Here we search for the biaxial strain in the (0001) plane that gives GaIn3TeSe3 (P3m1) a volume per atom of 28.42 Å³, within 0.09 Å³, using PBE+D3(BJ) in GPAW. Only the settings -2.4, -1.2, 0, +1.2 and +2.4 % are available for runs.

At -1.2 %, the first result is 28.90 Å³.
The current value is too high. Since stretching a crystal usually gives it more volume, we choose -2.4 %, and the result is 28.39 Å³.
This meets the target within the tolerance, and the search ends.
Between the runs, exactly 28.42 Å³ would lie at about -2.33 %, by interpolation.